Calculations with PBEsol in Quantum ESPRESSO are used to find the biaxial strain in the (001) plane at which GaIn3AsP3 (Pmm2) attains a mean nearest-neighbour distance of 2.4542 Å, to within 0.0020 Å. Calculations are available only at the settings -2.4, -1.2, 0, +1.2 and +2.4 %.

The first run, at 0 %, gives 2.4717 Å. The value obtained so far is too high. Since stretching a crystal usually moves its atoms apart, the next run uses -2.4 %, which gives 2.4536 Å. This satisfies the tolerance, which concludes the search.